We look for a minimum direct gap of 1.4 eV, within 0.2 eV, among 17 crystals with the zinc-blende structure. One crystal is calculated at a time. The method is HSE03, and the program is VASP. The structures used here come from an earlier relaxation with PBEsol.

The mean atomic masses of all candidates are known in advance. They are shown below.

| candidate | mean atomic mass (u) |
|---|---|
| BaS | 85 |
| CdTe | 120 |
| CuI | 95 |
| BN | 12 |
| ZnS | 49 |
| GaSb | 96 |
| TiC | 30 |
| HgS | 116 |
| ZnSe | 72 |
| GaN | 42 |
| SnC | 65 |
| CdS | 72 |
| TiGe | 60 |
| AlSb | 74 |
| AlAs | 51 |
| InAs | 95 |
| GaP | 50 |

Earlier results for crystals with the zinc-blende structure show a trend. Those with a higher mean atomic mass mostly have a smaller minimum direct gap. This trend guides the choice of candidates. Candidate one is BN. Its calculated minimum direct gap is 10.3 eV. The result is above the target. The next candidate should have a higher mean atomic mass. That is CdTe, at 120 u, which gives 1.4 eV. This crystal is the one that was searched for.